# Finding the biaxial strain in the (0001) plane at which Zn4CdSe5 (R3m) reaches a target density

The task is to find the biaxial strain in the (0001) plane at which Zn4CdSe5 (R3m) has a density of 5.159 g/cm³, to within 0.005 g/cm³. Each run uses MACE-MPA-0 in MACE. Runs can only be done at -1.5, -1, -0.5 and 0 %. Nothing in between is available.

We start at 0 % and obtain 5.121 g/cm³.

We know that stretching a crystal usually lowers its density. With the value so far too low, the next setting to try is −0.5 %. It gives 5.156 g/cm³.

That is close enough to the target of 5.159 g/cm³, so the search stops here after two runs.